This section locates, by PBEsol calculations in VASP 6.6.1, the biaxial strain in the (001) plane for which the mean nearest-neighbour distance of Na2TaNbO6 (P4/mmm) equals 2.098 Å within 0.005 Å. Calculations are available only at -4.5, -3, -1.5 and 0 %.

The calculation at 0 %, the starting point, gives 2.132 Å. The value so far is too high. Since stretching a crystal usually moves its atoms apart, the next run used −3 %, which gave 2.088 Å. With the target bracketed by −3 % and 0 %, the next calculation is at −1.5 %, yielding 2.112 Å. The search ends unsuccessfully: −3 % and −1.5 % are neighbours whose results enclose 2.098 Å, yet both miss the tolerance. Interpolating linearly gives about −2.4 %. Of the two, −3 % is closer, at 2.088 Å.